For SrS (rock salt), the pressure required for a band gap of 2.81 eV within 0.01 eV is located by successive r2SCAN runs in GPAW 26.7.0. Calculations are available only at the following settings: 0, 1, 2, 3 and 4 GPa.

The first setting, 0 GPa, yields 2.95 eV. An extreme setting was tried first. Its result was too high, which leaves only the settings on one side of it. Of these, 1 GPa is run next and gives 2.91 eV. The last step moved toward the target but not far enough. The next run, at 2 GPa, gives 2.88 eV. A linear fit to the two most recent results places the target near 4.3 GPa. At 4 GPa, the nearest setting available, the result is 2.81 eV. This lies within the tolerance, and the search ends.

For reference, the full set of runs is tabulated below in order of execution.

```
pressure (GPa)  band gap (eV)
0                        2.95
1                        2.91
2                        2.88
4                        2.81
```